Finding the biaxial strain in the (010) plane at which TaNbIn2O8 (P2) reaches a given volume per atom

Using PET-OMAD-S in UPET 0.3.1, we search for the biaxial strain in the (010) plane at which the volume per atom of TaNbIn2O8 (P2) lies within 0.020 Å³ of 11.981 Å³. We are restricted to the settings -1.5, -0.75, 0, +0.75 and +1.5 %, and no other runs can be performed.

At +1.5 %, the starting point, the result is 12.252 Å³. At this stage the value is too high. It is known that stretching a crystal usually gives it more volume, and so the setting 0 % should bring the value closer to the target. The run gives 12.079 Å³. From a linear estimate through the last two runs, the target should lie near -0.85 %. The closest setting on offer is -0.75 %, which gives 11.995 Å³. That is close enough to 11.981 Å³ to meet the tolerance, and the search is therefore finished.